Which of 12 crystals that contain gallium has a volume per atom of 10.392 Å³, within 0.500 Å³? We calculate the volume per atom for one candidate at a time with MACE-MPA-0+D3(BJ) in MACE. We already have the mean atomic mass for all candidates. The table lists it.

| candidate | mean atomic mass (u) |
|---|---|
| ZnGa4CdO8 (F-43m) | 41.76 |
| Ga2Se3S2 (Cm) | 62.93 |
| Al2Ga4Sb3P3 (P-4m2) | 65.92 |
| AlGaCu2Se2S2 (C2) | 55.73 |
| GaInS2 (P3m1) | 62.17 |
| GaIn3AsP3 (Pm) | 72.75 |
| ScGa3O6 (R32) | 35.01 |
| GaCuO2 (R-3m) | 41.32 |
| GaInO2 (R3m) | 54.14 |
| Ga3AlAs4 (P3m1) | 66.98 |
| MnGa2O4 (spinel) | 36.91 |
| GaTlCu2S4 (I-4) | 66.18 |

For crystals that contain gallium, earlier results show that a higher mean atomic mass mostly goes with a larger volume per atom. This guides the choice.

The first candidate is Al2Ga4Sb3P3. Its volume per atom comes out as 24.019 Å³. The value is too high. Next comes ScGa3O6, whose mean atomic mass is lower, at 35.01 u. It gives 10.300 Å³. So this crystal is the one. The search took two runs.